### A search among crystals that contain potassium for a prescribed effective electron mass

The aim is to identify, from 14 crystals that contain potassium, a crystal whose effective electron mass equals 0.50 mₑ with a tolerance of 0.10 mₑ. Candidates are calculated one after another with r2SCAN in GPAW.

The table below gives the band gap of each candidate, taken from previous calculations.

```json
[
  {"candidate": "K2GeBr6", "structure": "Fm-3m", "band gap (eV)": 0.9},
  {"candidate": "K5AgSe3", "structure": "P-62m", "band gap (eV)": 1.5},
  {"candidate": "KI", "structure": "CsCl type", "band gap (eV)": 4.1},
  {"candidate": "KHf2BiO6", "structure": "Amm2", "band gap (eV)": 4.1},
  {"candidate": "K3Sb", "structure": "Fm-3m", "band gap (eV)": 1.4},
  {"candidate": "RbKZrF6", "structure": "P-3m1", "band gap (eV)": 7.5},
  {"candidate": "KTaO3", "structure": "R-3", "band gap (eV)": 5.0},
  {"candidate": "CsKGe2I6", "structure": "R3m", "band gap (eV)": 1.2},
  {"candidate": "KTlAg6Se4", "structure": "Cm", "band gap (eV)": 0.7},
  {"candidate": "K2SnBr6", "structure": "Fm-3m", "band gap (eV)": 1.6},
  {"candidate": "K2PH4N", "structure": "Pm", "band gap (eV)": 2.6},
  {"candidate": "K3P", "structure": "Fm-3m", "band gap (eV)": 1.5},
  {"candidate": "CsKF2", "structure": "P4/mmm", "band gap (eV)": 5.7},
  {"candidate": "KInF4", "structure": "I-4m2", "band gap (eV)": 4.9}
]
```

Among crystals that contain potassium, previous calculations show that a larger band gap generally accompanies a larger effective electron mass. The selection is informed by this correlation.

The initial calculation, for CsKGe2I6, returns an effective electron mass of 0.32 mₑ.

As this falls short of the target, a crystal with a larger band gap is chosen next: K5AgSe3, with 1.5 eV, which gives 0.30 mₑ.

With K5AgSe3, the result diverges from the target despite the rule of thumb, suggesting that factors other than the band gap also play a role. The search goes on. Since the result lies below the target, the next candidate should have a larger band gap. The choice is K2SnBr6 (1.6 eV), giving 0.34 mₑ.

With the value too low, a larger band gap is sought, and K2PH4N (2.6 eV) is selected. It returns 0.45 mₑ.

This crystal thus satisfies the target, and the search ends after four runs in total.